Problem: which of 13 crystals that contain lanthanum has a formation energy of −3.551 eV/atom, within 0.100 eV/atom? We calculate the formation energy one candidate at a time, with BLYP in SIESTA. Each candidate's mean atomic mass is given below. These values are known before the search begins.

| candidate | structure | mean atomic mass (u) |
|---|---|---|
| LaTaO4 | P2/c | 64 |
| NaLaSn2O6 | I-42m | 50 |
| LaGa2BiO6 | R3 | 58 |
| La3Pt2 | R-3 | 161 |
| SrLa2O4 | Cmcm | 61 |
| La3Ir2 | R-3 | 160 |
| La3Ni2 | R-3 | 107 |
| NaLaZr2O6 | I-42m | 44 |
| La3Co2 | R-3 | 107 |
| La2ZnAu | P4/mmm | 135 |
| La2ZnPt | P4/mmm | 135 |
| Ca2LaNbO6 | P4/mmm | 41 |
| La2PbO4 | Cmcm | 78 |

Earlier results for crystals that contain lanthanum show a trend. Those with a higher mean atomic mass mostly have a higher formation energy. We use this to guide the choice.

1. The first candidate is La3Ir2. Its formation energy comes out as −0.821 eV/atom.
2. That value is too high. A lower mean atomic mass should help, so we try LaTaO4 (64 u). The result is −3.558 eV/atom.

The tolerance is met. We have found the crystal after two runs.